We seek the biaxial strain in the (11-20) plane at which VMoC (P3m1) has a strain normal to the plane of 0.37 %, within 0.05 %. The answer comes from r2SCAN calculations in VASP 6.6.1. The available settings are -1, -0.5, +0.5 and +1 %. No others can be used.

We start at +1 %. The result is −0.51 %. A value that is too low calls for a change of setting. Since a crystal that is stretched in a plane usually gets thinner across it, the change went toward +0.5 %. This gave −0.26 %. The value moved the right way but has not reached the target. We continue to −1 %. It yields 0.54 %. The last two runs suggest, on a straight line, about −0.68 %. So the next run is at −0.5 %, the nearest setting. It gives 0.27 %. Two neighbouring settings, −1 % and −0.5 %, bracket the target of 0.37 %. Their results both fall outside the tolerance. No other settings lie between them. The best is −0.5 %, with 0.27 %. Interpolating in a straight line gives about −0.69 %.